# Searching films with (010) faces for a given electron affinity

Among 9 films with (010) faces, one is sought whose electron affinity is 4.643 eV, within 0.100 eV. Each candidate is calculated in turn, using r2SCAN+D3(BJ) in the unnamed code. Before these calculations, the structures were relaxed with PBEsol. Earlier calculations give the band gap for every candidate. They are listed below.

```
candidate           crystal structure    film  band gap (eV)
CdSbS2Br(010)                    C2/m   3.9 Å           2.86
NbVO4(010)                     P2_1/c   4.7 Å           0.59
CaZrS3(010)                      Pnma   3.7 Å           2.52
AlGaIn2As3P(010)                   Cm  10.3 Å           1.17
MgZnCdO3(010)                      Cm   5.0 Å           1.91
AlGa2In3As3P3(010)                 Cm  18.3 Å           1.10
GeSn2N4(010)                   P2_1/m   8.3 Å           0.40
Sc3AlN4(010)                     C2/m   6.2 Å           1.38
RbTlTe(010)                      Pnma   5.1 Å           1.79
```

Among films with (010) faces, the band gap and the electron affinity mostly move in opposite directions. So a larger band gap points to a smaller electron affinity. This guides the next choice.

1. The search starts with GeSn2N4(010). It gives 5.484 eV.
2. This is too high. So the next candidate should have a larger band gap. It is AlGa2In3As3P3(010), with a band gap of 1.10 eV. It gives 3.987 eV.
3. On a straight line through the last two points, the target lies at a band gap of about 0.79 eV. NbVO4(010), with 0.59 eV, is nearest among those left. Its result is 4.869 eV.

The wanted band gap lies between 0.59 eV and 1.10 eV, judging by the results and the rule that guided the search. No untried candidate falls in this range. The search therefore ends here, after three runs. The closest value was 4.869 eV, for NbVO4(010).